## A search over crystals that contain lead for a given minimum direct gap

Which of 12 crystals that contain lead has a minimum direct gap of 2.071 eV, within 0.080 eV? The minimum direct gap is calculated for one candidate at a time, with PBEsol in VASP. The table below lists the formation energy of every candidate, taken from earlier calculations.

| candidate | structure | formation energy (eV/atom) |
|---|---|---|
| Rb2SnPbI6 | P4/mmm | -1.071 |
| PbZrO3 | Amm2 | -2.568 |
| Zn3PbTe2Se2 | Cm | -0.388 |
| BaTi2PbO6 | I4mm | -2.817 |
| Mg2ZnPbTe4 | Cm | -0.512 |
| CdPb2SeS2 | P-3m1 | -0.518 |
| SrTi2PbO6 | Fm-3m | -2.844 |
| La2TiPbO6 | R-3 | -2.895 |
| Cs2Pb2O3 | R-3m | -1.274 |
| ZrSnPb2O6 | I4mm | -2.042 |
| Mg2SnPb2S5 | R3m | -0.850 |
| Sc2ZrPbO6 | P4/mmm | -2.599 |

Since earlier results for crystals that contain lead show that a higher formation energy mostly comes with a smaller minimum direct gap, the candidates are chosen with this in mind. The calculation for Cs2Pb2O3, the first candidate, yields 1.200 eV. The value is below the target, which points to a lower formation energy. Accordingly, Sc2ZrPbO6 (formation energy -2.599 eV/atom) is calculated and gives 1.080 eV. For Sc2ZrPbO6, the value moved away from the target, contrary to the rule of thumb. Evidently the formation energy does not decide the outcome alone, and the search goes on. Since the value lies below the target, La2TiPbO6 follows, with its lower formation energy of -2.895 eV/atom. It yields 2.087 eV. Since this is within the tolerance, this crystal is the one that was looked for.